This entry determines the biaxial strain in the (100) plane at which the volume per atom of BaSrO4 (Cmmm) reaches 15.131 Å³, within 0.020 Å³, using PBEsol calculations in the unnamed plane-wave code. Calculations are available only at the following settings: -1, -0.5, 0, +0.5 and +1 %.

Starting at +0.5 % yields 15.034 Å³. It is known that stretching a crystal usually gives it more volume. With the current value too low, the next run uses +1 % and yields 15.143 Å³. With that, the result lies within the tolerance, and the search stops after two runs.